Question: at which biaxial strain in the (0001) plane does the volume per atom of GeBiSbTe4 (R3m) reach 31.559 Å³, within 0.060 Å³? Calculations with rev-vdW-DF2 in Quantum ESPRESSO answer it. The set of possible settings is fixed. It consists of -2, -1, 0, +1 and +2 %.

At 0 %, the first run gives 31.836 Å³.

Because stretching a crystal usually gives it more volume and the current value is too high, the next setting to try is -1 %. This yields 31.544 Å³. This meets the target: -1 %, with 31.544 Å³. It took two runs.